## Selecting among point defects in crystals that contain antimony by maximum gap near the Fermi level

Target: a maximum gap near the Fermi level of 0.25 eV, within 0.01 eV. Candidates: 9 point defects in crystals that contain antimony. Method: r2SCAN+rVV10 in the unnamed plane-wave code, one crystal per run. From earlier calculations, the distance to the site's neighbours of each candidate is already known:

| candidate | crystal structure | defect | mean distance to neighbours (Å) |
|---|---|---|---|
| Sb2TeSe2 | R3m | Ge-doped, cell of 35 atoms | 2.849 |
| Sb2Te3 | R-3m | Si-doped, cell of 35 atoms | 2.923 |
| Ge2Sb4Te7Se | Cm | Sn-doped, cell of 28 atoms | 3.072 |
| Al8SbAs7 | C2 | Zn-doped, cell of 32 atoms | 2.482 |
| BiSb5Te6Se3 | Cm | Cd-doped, cell of 30 atoms | 2.951 |
| Sb2S3 | Pnma | Au-doped, cell of 40 atoms | 2.513 |
| Sn2Sb2Te4S | P-3m1 | Ge-doped, cell of 36 atoms | 3.036 |
| Bi3SbTe5Se | Cm | Ge-doped, cell of 40 atoms | 3.003 |
| Bi3SbTe6 | R3m | Ge-doped, cell of 40 atoms | 3.054 |

Earlier results for point defects in crystals that contain antimony show that those with a larger distance to the site's neighbours mostly have a smaller maximum gap near the Fermi level. We use this to guide the choice of the next candidate.

1. We start with Ge-doped Bi3SbTe6. It gives 0.52 eV.
2. That is above the target, so the next candidate should have a larger distance to the site's neighbours: Sn-doped Ge2Sb4Te7Se, whose distance to the site's neighbours is 3.072 Å. It gives 0.25 eV.

This crystal falls within the tolerance of the target, so the search ends with it.